**A crystal with a chosen maximum zone-centre phonon frequency without LO shift among crystals of space group P3m1**

Among 15 crystals of space group P3m1, which one has a maximum zone-centre phonon frequency without LO shift of 161 cm⁻¹ to within 30 cm⁻¹? I find out by calculating candidates one by one with rev-vdW-DF2, in VASP 6.6.1. I list the candidates with their mean atomic mass, which is known in advance.

```
candidate  mean atomic mass (u)
SrSnCO                     58.6
AlSiPS                     29.5
HgGeSe                    117.4
ZrSeS                      67.4
WMoTe3S                   115.8
MoSeS                      69.0
Al2PN                      24.7
B2CS                       16.4
ZnPbSeS                    95.9
In2TeSe                   109.1
WMoTe3Se                  123.6
SnSO                       55.6
Ag2PbSbI                  134.3
NbWSe2S2                   83.1
AlBAsN                     31.7
```

Among crystals of space group P3m1, a higher mean atomic mass has mostly gone with a lower maximum zone-centre phonon frequency without LO shift in earlier results. I let this guide which candidate to try.

The first candidate is B2CS, and its maximum zone-centre phonon frequency without LO shift comes out as 973 cm⁻¹. Since the result lies above the target, I choose a candidate with a higher mean atomic mass. It is Ag2PbSbI (134.3 u), and the result is 157 cm⁻¹. This is the crystal I was looking for.